From 12 crystals of three elements, a crystal with a minimum direct gap of 1.2 eV, within 0.2 eV, was sought. Each candidate was calculated individually with HSE06@PBE in GPAW. Structural relaxation had been carried out beforehand with LDA, and those structures were used without change. The search was guided by the known mean atomic mass of each candidate, given in the table below.

```
candidate,mean atomic mass (u)
MgZn2S3 (Cc),42
Zr3Si3N8 (R3),34
Si2CO6 (C2),18
HfWO5 (Pmn2_1),63
CsBiO2 (P4mm),93
ZnSnP2 (I-42d),62
GaSbO4 (P3_121),43
RbLaO2 (R-3m),64
WSb2O6 (Aea2),58
Cd3Te2Se (P3m1),112
Li7TaO6 (R3),23
Sn4Se3S5 (R3m),73
```

Earlier results for crystals of three elements had shown a tendency for those with a higher mean atomic mass to have a smaller minimum direct gap, and the search made use of this.

The search began with HfWO5, which gave 2.4 eV. The value was above the target. A crystal with a higher mean atomic mass, Sn4Se3S5 at 73 u, was calculated next and yielded 1.2 eV. With this result, the crystal that was looked for had been found.